Calculations with PBEsol in VASP were made, one candidate at a time, to find which of 8 crystals of space group P4_2/mnm had a density of 4.87 g/cm³ within 0.20 g/cm³. The table below lists the known mean atomic mass of each candidate.

| candidate | mean atomic mass (u) |
|---|---|
| Ga3Os | 100 |
| GaSb | 96 |
| NiF2 | 32 |
| ScN | 29 |
| LiO | 11 |
| CdSe | 96 |
| Nb2WO6 | 52 |
| BeS | 21 |

Earlier results for crystals of space group P4_2/mnm showed that those with a higher mean atomic mass mostly had a higher density. This guided the choice of candidates.

The search began with Nb2WO6, which gave 7.52 g/cm³. Being too high, the result pointed to a lower mean atomic mass. LiO (11 u) was calculated next and gave 1.97 g/cm³. A linear estimate from the last two results pointed to a mean atomic mass of about 32 u. The nearest remaining candidate was NiF2 (32 u), which gave 4.90 g/cm³. This was the crystal that was sought, and the search stopped after three runs.